For CdCl2 (R-3m), the minimum direct gap depends on the number of layers. This search finds the number of layers that gives a minimum direct gap of 4.371 eV, within 0.020 eV. The calculations are done with r2SCAN+D3(BJ) in VASP. Runs are possible only at the following settings: 1, 2, 3 and 5 layers.

Run one uses 5 layers. It yields 4.298 eV. An extreme setting was used first. Its result is too low. This leaves the settings on one side only. The workflow selects 3 layers from them and obtains 4.368 eV. The result matches the target of 4.371 eV within the tolerance. No further runs are needed.